### Screening crystals that contain sulfur for a target band gap

Among 11 crystals that contain sulfur, the aim is to find a crystal with a band gap of 1.064 eV, within 0.020 eV. Each candidate is calculated in turn, using PBEsol+D3 in SIESTA 5.4.2. Each candidate's formation energy has been calculated before, and the table below summarizes these results.

| candidate | structure | formation energy (eV/atom) |
|---|---|---|
| ZnCd5SeS5 | P31m | -0.695 |
| Ga4Se3S | P3m1 | -0.641 |
| In8SeS7 | Cm | -0.678 |
| Zn4Te3S | Pmm2 | -0.341 |
| Li6HS2I | C2 | -1.213 |
| CdCu2SiSe2S2 | Fmm2 | -0.447 |
| Mg2HgSe2S | I-4m2 | -0.970 |
| Al4Te2SeS | P3m1 | -0.503 |
| Al2SeS | P6_3mc | -0.820 |
| In2HgS4 | I-4 | -0.639 |
| Cd5HgSeS5 | P31m | -0.623 |

The choice is guided by earlier results for crystals that contain sulfur, where the band gap is mostly smaller when the formation energy is higher.

The search starts with CdCu2SiSe2S2, and the calculation gives 0.931 eV. Since the result lies below the target, a crystal with a lower formation energy is taken next: Al4Te2SeS, at -0.503 eV/atom, which gives 0.734 eV. For Al4Te2SeS the value moved away from the target, which the rule of thumb did not predict. The formation energy therefore does not decide the outcome alone, and the search continues. With the last result too low, Ga4Se3S is chosen next for its lower formation energy of -0.641 eV/atom. Its calculation gives 0.876 eV. Following a straight line through the previous two results, the target should lie at a formation energy near -0.824 eV/atom. Of the crystals not yet calculated, Al2SeS (-0.820 eV/atom) is closest, giving 1.054 eV. This crystal satisfies the target within the tolerance, which ends the search after four runs.